### Tuning the density of AlNi (CsCl type) by strain along [111] under uniaxial stress

The aim is to find the strain along [111] under uniaxial stress that brings the density of AlNi (CsCl type) to 5.942 g/cm³ within 0.007 g/cm³, using PBE calculations performed in CP2K. The available runs are restricted to the settings -2, -1, 0, +1 and +2 %.

The initial run is made at 0 % and gives 5.869 g/cm³.

As the current value is too low and stretching a crystal usually lowers its density, the search moves to -2 %. The result there is 5.942 g/cm³. The result agrees with the target of 5.942 g/cm³ within the tolerance, so no further run is needed.